For V3Mn3Ga2N2 (P-4m2), we look for the biaxial strain in the (110) plane at which the density comes to 6.782 g/cm³, allowing 0.006 g/cm³ either way. We use MACE-MPA-0 in MACE 0.3.16 for each calculation. Only the settings -1.5, -1, -0.5 and 0 % can be used for the runs, so we have to pick from this list.

For a start, we try 0 %, which gives 6.736 g/cm³.

Our result is too low, so we need to move the setting. We know that stretching a crystal usually lowers its density. That points us to -0.5 %, which gives 6.778 g/cm³.

This result is within the tolerance, and we are done after two runs.